I wanted to know at which biaxial strain in the (100) plane the density of KHf2BiO6 (Amm2) reaches 8.270 g/cm³, within 0.020 g/cm³. I answered this with calculations using PBEsol in VASP. The answer has to come from runs at -1.5, -0.75, 0, +0.75 and +1.5 %, as I cannot run at any other setting.

A first calculation at -1.5 % gives 8.541 g/cm³.

The current value is too high. From physics, stretching a crystal usually lowers its density. The next setting is therefore -0.75 %, and there the value is 8.452 g/cm³.

A straight line through the last two runs reaches the target at about +0.78 %. The nearest setting available is +0.75 %, which gives 8.274 g/cm³.

The result meets the target of 8.270 g/cm³ within the tolerance, so the search ends after three runs.